### A search for a wanted lattice parameter a among crystals with the zinc-blende structure

The task is to find, among 12 crystals with the zinc-blende structure, a crystal with a lattice parameter a of 4.40 Å. The tolerance is 0.07 Å. The calculations use AFQMC in the unnamed code with VASP 6.6.1, one candidate at a time. The mean atomic mass of all candidates is already available. It is listed below.

```
candidate	mean atomic mass (u)
GaP	50.3
ZnS	48.7
BP	20.9
BeTe	68.3
MgS	28.2
BAs	42.9
BeSe	44.0
GaAs	72.3
BeO	12.5
ZnTe	96.5
SiC	20.0
CdTe	120.0
```

Earlier results for crystals with the zinc-blende structure help here. In them, mean atomic mass and lattice parameter a mostly increase together. The choice of candidate follows from this.

1. BAs is the first candidate. It gives a lattice parameter a of 4.78 Å.
2. The result is too high. The search moves to a lower mean atomic mass. The next candidate is MgS, at 28.2 u. It yields 5.65 Å.
3. The result for MgS moved away from the target. This goes against the rule of thumb. So the mean atomic mass is not all that counts. The search goes on. Since the result is too high, the next candidate has a lower mean atomic mass. It is BeO, whose mean atomic mass is 12.5 u. The calculation gives 3.82 Å.
4. By a straight line through the last two results, the target lies near a mean atomic mass of 17.5 u. We take SiC, whose mean atomic mass of 20.0 u is closest among those left. It gives 4.36 Å.

This is within the tolerance of the target. This crystal is the one we were looking for.